Which of the crystals of space group Cm has the volume per atom we want?

Our task is to find, among 12 crystals of space group Cm, a crystal whose volume per atom is 13.681 Å³, within 0.900 Å³. We use PBEsol in Quantum ESPRESSO 7.5 and calculate one candidate after another. Here is the mean atomic mass of each candidate, which is already known:

| candidate | mean atomic mass (u) |
|---|---|
| Sc3AlBN5 | 24.27 |
| Cd4HgTe5 | 128.82 |
| InAuPd3 | 126.21 |
| AlBPN | 20.69 |
| CdPbSe2 | 119.39 |
| Cd4HgS5 | 81.05 |
| Zn4Te3S | 84.55 |
| NaLiMgGeO4 | 23.86 |
| ZrHf2TiO8 | 52.01 |
| Hg6Te5Se | 160.04 |
| TiSiN2O | 23.99 |
| Cd4HgSe5 | 104.51 |

Earlier results tell us something useful about crystals of space group Cm: when the mean atomic mass is higher, the volume per atom is mostly larger as well. This guides which candidate we pick. Our first candidate, Cd4HgS5, gives 24.946 Å³. That is too high, so next we try a crystal with a lower mean atomic mass: AlBPN, whose mean atomic mass is 20.69 u. It gives 11.829 Å³. A straight line through the last two results puts the target at a mean atomic mass of about 29.21 u. Of the crystals left, Sc3AlBN5 comes nearest, with 24.27 u, and it gives 10.326 Å³. Sc3AlBN5 moved us away from the target, which the rule of thumb did not predict. This shows that the mean atomic mass is only part of the story. We continue the search. We are below the target, which points to a higher mean atomic mass. The next candidate is ZrHf2TiO8, with a mean atomic mass of 52.01 u, and it gives 13.348 Å³. This crystal meets the target of 13.681 Å³, so no more candidates need to be checked. In total the search took four runs.